**Minimum direct gap across films that contain nitrogen: looking for a match to the target**

We looked for a crystal among 12 films that contain nitrogen whose minimum direct gap is 1.9 eV, within 0.1 eV, calculating one candidate at a time using PBEsol in Quantum ESPRESSO 7.5.

For reference, here is the mean nearest-neighbour distance of every candidate, taken from previous calculations.

| candidate | crystal structure | film | mean nearest-neighbour distance (Å) |
|---|---|---|---|
| Si2N2O(110) | Cmc2_1 | 4.7 Å | 1.6373 |
| Al2GaN3(100) | Cmc2_1 | 4.7 Å | 1.8334 |
| MgGeN2(11-20) | R3m | 9.6 Å | 1.8566 |
| GaAl3N4(11-20) | P3m1 | 7.8 Å | 1.8515 |
| Sc4AlN5(110) | I4/m | 19.6 Å | 2.1190 |
| ZnGeN2(100) | Pna2_1 | 13.6 Å | 1.8607 |
| Y2Sc2InN5(010) | Immm | 7.0 Å | 2.2554 |
| GaN(110) | zinc blende | 20.7 Å | 1.9286 |
| Ba3GaN3(0001) | P6_3/m | 5.7 Å | 2.2161 |
| InN(11-20) | wurtzite | 5.3 Å | 2.0867 |
| Mg3BN3(110) | P4/mmm | 6.5 Å | 1.7491 |
| AlBN2(010) | Cm | 6.8 Å | 1.5642 |

Earlier data on films that contain nitrogen point the way here. Those with a larger mean nearest-neighbour distance mostly show a smaller minimum direct gap. The first candidate is InN(11-20), whose minimum direct gap comes out at 0.4 eV. Since the value is too low, the next candidate should have a smaller mean nearest-neighbour distance. That is Mg3BN3(110), at 1.7491 Å, and it yields 1.1 eV. The result lies below the target. We therefore moved to a smaller mean nearest-neighbour distance and tried AlBN2(010) (1.5642 Å), which gives 1.9 eV. This crystal meets the target of 1.9 eV and is the one we wanted. The search took three runs.